We have 10 crystals with the spinel structure that contain oxygen. We want one with a lattice parameter a of 8.784 Å, give or take 0.030 Å. Each candidate is calculated in turn with MACE-MPA-0 in MACE.

The candidates and their known mean atomic mass:

\begin{tabular}{lr}
\hline
candidate & mean atomic mass (u) \\
\hline
In2CuO4 & 51 \\
CoRh2O4 & 47 \\
Ga2CuO4 & 38 \\
PdRh2O4 & 54 \\
Ga2CdO4 & 45 \\
MgIn2O4 & 45 \\
Mg2SiO4 & 20 \\
GeNi2O4 & 36 \\
Sc2ZnO4 & 31 \\
Al2CuO4 & 26 \\
\hline
\end{tabular}

We know something from earlier results. In crystals with the spinel structure that contain oxygen, the lattice parameter a is mostly larger when the mean atomic mass is higher. The search uses this. Starting with Mg2SiO4, we obtain 8.177 Å. Below the target, so we move to a higher mean atomic mass. Ga2CuO4 (38 u) yields 8.435 Å. Too low. The next choice is CoRh2O4, whose mean atomic mass is higher, at 47 u. Its result is 8.607 Å. The result is too low. PdRh2O4 has a higher mean atomic mass, namely 54 u. It comes out at 8.794 Å. That crystal meets the target of 8.784 Å. The search ends after four runs.